### Selecting from crystals that contain tungsten by effective electron mass

Calculations with PBEsol in CP2K 2026.2, one candidate at a time, are to find which of 11 crystals that contain tungsten has an effective electron mass of 1.47 mₑ within 0.07 mₑ. The minimum direct gap of each candidate, known from earlier calculations, is listed below.

```
candidate	minimum direct gap (eV)
ZnWO4 (P2/c)	2.9
WMoO6 (P42_12)	0.5
Ba2ZnWO6 (Fm-3m)	3.2
CaWO4 (I4_1/a)	4.1
WO3 (P2_1/c)	1.4
WSnO5 (Pm)	0.9
Y2WO6 (Ccce)	2.9
ZrWO5 (Pm)	1.1
BaWS4 (I4_1/a)	1.5
AlCuW2O8 (C2/c)	1.0
TiWO5 (Pmc2_1)	2.3
```

The choice is guided by earlier results for crystals that contain tungsten, in which the effective electron mass is mostly larger where the minimum direct gap is larger.

Starting with WMoO6, the result is 0.19 mₑ.

This result is too low, so a crystal with a larger minimum direct gap is taken next: TiWO5, with a minimum direct gap of 2.3 eV. It gives 0.93 mₑ.

A straight line through the last two results puts the target at a minimum direct gap of about 3.6 eV. Of the crystals left, Ba2ZnWO6 comes nearest, at 3.2 eV, and gives 1.49 mₑ.

This crystal is therefore the one sought, found after three runs.